So for WMoC2 (Pmm2), we're looking for the strain along [010] under uniaxial stress where the volume per atom comes out at 10.348 Å³, within 0.009 Å³. The runs are PBE, done in VASP. The choices are -1.6, -0.8, 0, +0.8 and +1.6 %. Those are the only settings we can run.

Let's begin at +1.6 %. We get 10.532 Å³. Our value is too high. Because stretching a crystal usually gives it more volume, the next step is 0 %. It gives 10.444 Å³. A linear estimate from the last two runs says about -1.75 %. Closest available is -1.6 %. It gives 10.348 Å³. That is inside the tolerance. We end the search after three runs.